### Screening crystals of space group R-3m for a target effective electron mass

Using vdW-DF-cx in VASP 6.6.1, we calculate the effective electron mass of one candidate after another from 8 crystals of space group R-3m until one comes within 0.1 mₑ of 1.1 mₑ.

For each candidate, the minimum direct gap is already known from previous calculations. These values are collected below.

| candidate | minimum direct gap (eV) |
|---|---|
| CuRhO2 | 1.01 |
| LiSbTe2 | 0.74 |
| ZrNCl | 2.12 |
| Li2HCl | 4.11 |
| Hf5SiN8 | 1.24 |
| KN3 | 4.57 |
| ScAuO2 | 1.89 |
| InCuO2 | 0.71 |

Among crystals of space group R-3m, a larger minimum direct gap has mostly gone together with a larger effective electron mass in earlier results, and this is used to choose among the candidates.

1. The first candidate is ZrNCl, whose effective electron mass comes out as 0.9 mₑ.
2. Since the value falls short of the target, the next candidate should have a larger minimum direct gap. This is Li2HCl, at 4.11 eV, which yields 0.5 mₑ.
3. This goes against the rule of thumb: Li2HCl lies further from the target than before. Minimum direct gap is therefore not all that matters, and we carry on. Since the value falls short of the target, the next candidate should have a larger minimum direct gap. This is KN3, at 4.57 eV, which yields 1.1 mₑ.

This is the crystal that was sought, so the search stops after three runs.